## Finding the biaxial strain in the (001) plane at which BaSrZr2O6 (P4/mmm) reaches a target volume per atom

The goal is a volume per atom of 13.90 Å³ for BaSrZr2O6 (P4/mmm), within 0.03 Å³, by adjusting the biaxial strain in the (001) plane. The runs below were done with PET-OMAD-S+D3(BJ) in UPET 0.3.1. Runs can be set up at -0.75, 0, +0.75 and +1.5 %, but not at any setting other than these.

Starting at 0 %, the calculation gives 14.08 Å³.

The value so far is too high. Since stretching a crystal usually gives it more volume, the next setting to try is −0.75 %, which gives 13.92 Å³. That falls within the tolerance around the target, which ends the search.